# Which biaxial strain in the (001) plane puts the mean nearest-neighbour distance of Mg2Si (antifluorite) where we want it

We want the biaxial strain in the (001) plane at which Mg2Si (antifluorite) has a mean nearest-neighbour distance of 2.7378 Å, give or take 0.0020 Å. The runs below use PBEsol in VASP 6.6.1. You can't pick an arbitrary value here. Runs are possible only at -2.4, -1.6, -0.8 and 0 %.

At −0.8 % the result is 2.7272 Å. At this point the result is too low. The physics helps here: stretching a crystal usually moves its atoms apart. So 0 % is the sensible next step, and it returns 2.7386 Å. 0 % is the answer, with 2.7386 Å, reached in two runs.